### Crystals that contain tantalum with a desired volume per atom

Which of 12 crystals that contain tantalum has a volume per atom of 20.875 Å³, within 0.100 Å³? We calculate the volume per atom one candidate at a time with r2SCAN+D3(BJ) in VASP.

The table gives the known mean atomic mass of every candidate.

| candidate | mean atomic mass (u) |
|---|---|
| TaSe2 (CdI2 type) | 113 |
| TaReMo2S8 (Pmm2) | 68 |
| TaNbW2S8 (Cm) | 75 |
| TaMoSe2S2 (P2/m) | 83 |
| HfTaSnTe6 (P3m1) | 138 |
| TaW2MoSe8 (Pmm2) | 106 |
| TaPtS4 (P2/m) | 84 |
| TaPt2Se6 (C2/m) | 116 |
| TaWSe2S2 (P3m1) | 98 |
| TaS2 (CdI2 type) | 82 |
| TaBiC2 (P6_3mc) | 103 |
| ZrHfTaS6 (Cm) | 71 |

For crystals that contain tantalum, earlier results link a higher mean atomic mass mostly to a larger volume per atom. This guides the selection. For TaPtS4, the first candidate, the volume per atom is 19.865 Å³. Too low. A higher mean atomic mass is needed, so TaWSe2S2 (mean atomic mass 98 u) is calculated, giving 19.951 Å³. Since the value lies below the target, we turn to TaW2MoSe8, whose mean atomic mass is higher at 106 u. It gives 20.867 Å³. This crystal is the one sought, and the search ends.